I am looking for the share of Se replaced by S at which the formation energy of ZnIn2Se4 (P-42m) comes to −0.64 eV/atom (within 0.01 eV/atom), using PBEsol in VASP. My runs are restricted to 0, 25, 50, 75 and 100 %.

I started at 25 %, which gives −0.58 eV/atom. This is too high. One run does not tell me which direction to go, so I made a second run at 0 %, which gives −0.56 eV/atom. The last step went the wrong way. The next run, at 50 % on the opposite side, gives −0.60 eV/atom. The last step went the right way but not far enough, so I moved on to 75 %, which gives −0.62 eV/atom. On a linear estimate through the last two runs, the target lies at about 100 %. I used 100 %, the nearest available, and obtained −0.64 eV/atom. With that, the target of −0.64 eV/atom is met within the tolerance, after five runs in total.

The following table gathers the runs discussed above, listed in the sequence in which I performed them.

```
share replaced (%)  formation energy (eV/atom)
25                                       −0.58
0                                        −0.56
50                                       −0.60
75                                       −0.62
100                                      −0.64
```